# Setting the transverse strain of Co2Ni2CuPd (P3m1) through the strain along [0001] under uniaxial stress

Using PBE in VASP 6.6.1, I looked for the strain along [0001] under uniaxial stress that brings the transverse strain of Co2Ni2CuPd (P3m1) to 0.215 %, to within 0.050 %. Keep in mind that we can run it at -2, -1, +1 and +2 %, and at no other setting.

Starting at -2 %, the result was 0.508 %.

Up to now the value is too high. It is known that a crystal that is stretched in one direction usually shrinks across it. Following that, the search moves on to -1 %, where the result is 0.243 %. This result is close enough to 0.215 %, so no further runs are needed. The search took two runs in total.